Using the unnamed code with r2SCAN, the change in volume per atom is calculated for one of 11 gallium-doped crystals that contain oxygen after another, until one comes within 0.090 % of 0.550 %.

The table below lists the distance to the site's neighbours of each candidate, taken from earlier calculations.

| candidate | crystal structure | defect | mean distance to neighbours (Å) |
|---|---|---|---|
| MgZn3O4 | Cm | Ga-doped, −2.4% biaxial strain in the (11-20) plane, cell of 32 atoms | 1.875 |
| Na2NiO2 | Immm | Ga-doped, cell of 35 atoms | 1.896 |
| Ca2SnO4 | Pbam | Ga-doped, cell of 56 atoms | 2.061 |
| ZrSiO4 | I4_1/a | Ga-doped, cell of 60 atoms | 1.837 |
| HfTi2VO8 | Cmm2 | Ga-doped, cell of 24 atoms | 1.993 |
| CaSnO3 | R-3 | Ga-doped, cell of 40 atoms | 2.028 |
| CdSnO3 | Pnma | Ga-doped, cell of 40 atoms | 2.011 |
| AlSi2O6 | C222 | Ga-doped, cell of 36 atoms | 1.808 |
| SnSiO4 | C222_1 | Ga-doped, cell of 24 atoms | 1.824 |
| Mg2HfGeO6 | R3 | Ga-doped, cell of 40 atoms | 2.013 |
| La2MgGeO6 | R-3 | Ga-doped, cell of 70 atoms | 1.964 |

As a guide, earlier results show that gallium-doped crystals that contain oxygen with a larger distance to the site's neighbours mostly have a smaller change in volume per atom. The first candidate is Ga-doped Na2NiO2, and its change in volume per atom comes out as 2.438 %. To bring the value down, a crystal with a larger distance to the site's neighbours is needed. Ga-doped CaSnO3, with a distance to the site's neighbours of 2.028 Å, gives -1.048 %. A linear estimate from the last two results points to a distance to the site's neighbours of about 1.967 Å. Ga-doped La2MgGeO6, at 1.964 Å, is the nearest of those left, and its result is 0.475 %. This is the crystal that was being looked for, so the search ends here.